Search over biaxial strain in the (0001) plane for a target mean nearest-neighbour distance in C (P6_3/mmc)

Using optB88-vdW in VASP 6.6.1, the biaxial strain in the (0001) plane is varied until the mean nearest-neighbour distance of C (P6_3/mmc) lies within 0.003 Å of 1.433 Å. Only the settings -1.2, 0, +1.2 and +2.4 % were available for the runs.

Starting at +1.2 %, the calculation gives 1.441 Å. With the value too high, the choice of the next setting follows from the fact that stretching a crystal usually moves its atoms apart. It is -1.2 %, with a result of 1.407 Å.

Between -1.2 % and +1.2 % the value crosses the target. The next run, at 0 %, gives 1.424 Å. No available setting reaches the target of 1.433 Å within the tolerance. It lies between the results for the neighbouring settings 0 % and +1.2 %, but neither comes close enough. The closest is +1.2 %, with 1.441 Å, and a straight line between the two results reaches 1.433 Å at about +0.6 %.